**Which of the crystals that contain zinc has the minimum direct gap I want?**

Using TASK in GPAW 26.7.0, I searched 12 crystals that contain zinc for a minimum direct gap of 2.778 eV, within 0.200 eV, one calculation at a time. The geometries were relaxed beforehand, using PBE.

Here is the mean atomic mass of each candidate, known in advance:

```
candidate         mean atomic mass (u)
ZnCdSe2 (P-4m2)                   83.9
Zn3CdSe4 (P3m1)                   78.1
ZnCdO2 (P3m1)                     52.4
ZnTe (wurtzite)                   96.5
ZnIn2O4 (spinel)                  51.3
Zn3P2 (P4_2/nmc)                  51.6
Zn2HgSeS2 (P3m1)                  79.1
Mg2ZnO3 (P-3m1)                   27.0
CaZnAsI (Pmm2)                    76.8
ZnHgTeSe (R3m)                   118.1
MgZnCdO3 (Imm2)                   41.7
ZnAl2O4 (spinel)                  26.2
```

To pick the next candidate, I leaned on a pattern seen in earlier results for crystals that contain zinc: where the mean atomic mass is higher, the minimum direct gap is mostly smaller. I started with ZnCdSe2, which gives 2.122 eV. Falling short of the target, I turned to a crystal with a lower mean atomic mass, CaZnAsI at 76.8 u. It gives 2.934 eV. So this is the crystal the search was meant to find.